Among 10 crystals that contain arsenic, one with a band gap of 2.079 eV, within 0.040 eV, is sought. The band gap is obtained with G0W0@PBE in VASP, one candidate per run. The calculations use geometries relaxed earlier with r2SCAN.

The following table gives the known mean atomic mass of each candidate.

| candidate | structure | mean atomic mass (u) |
|---|---|---|
| AlIn2As3 | Imm2 | 80.2 |
| Al2Ga2SbAs3 | Cmm2 | 67.5 |
| GaBAs2 | P-4m2 | 57.6 |
| B3AsO6 | C2 | 20.3 |
| LiAsSe2 | C2/m | 60.0 |
| AlGa2InAs4 | Cm | 72.6 |
| Al2AsP | Pmn2_1 | 40.0 |
| Al3SbAs2 | I-4m2 | 58.8 |
| NaMgAs | P4/nmm | 40.7 |
| Al2GaAs3 | P3m1 | 58.1 |

The candidates are crystals that contain arsenic. For such crystals that contain arsenic, earlier results link a higher mean atomic mass with a smaller band gap in most cases. The choice relies on this link.

The first calculation, for Al3SbAs2, yields a band gap of 1.775 eV. The value falls short of the target, so the search moves to a lower mean atomic mass. GaBAs2, at 57.6 u, gives 0.942 eV. Against the trend, GaBAs2 moves the result away from the target. The search continues, with mean atomic mass treated as a guide rather than a rule. Since the value is below the target, a crystal with a lower mean atomic mass is chosen next. This is NaMgAs (40.7 u), which gives 1.865 eV. Fitting a straight line to the last two points gives a target mean atomic mass near 36.8 u. Al2AsP, with 40.0 u, is the nearest candidate left and gives 2.064 eV. The result matches the target of 2.079 eV within the tolerance, so this crystal is the one sought.